The biaxial strain in the (0001) plane is to be found at which Ni7Si4 (P-6m2) has a mean nearest-neighbour distance of 2.285 Å, within 0.001 Å. Calculations are done with PBEsol in Quantum ESPRESSO. No settings other than -0.5, 0, +0.5 and +1 % are available for runs.

The search begins at 0 %, which gives 2.289 Å.

So far the result is too high. It is known that stretching a crystal usually moves its atoms apart. The next setting was therefore -0.5 %, which gave 2.285 Å. This is close enough to the target. The search was completed in two runs.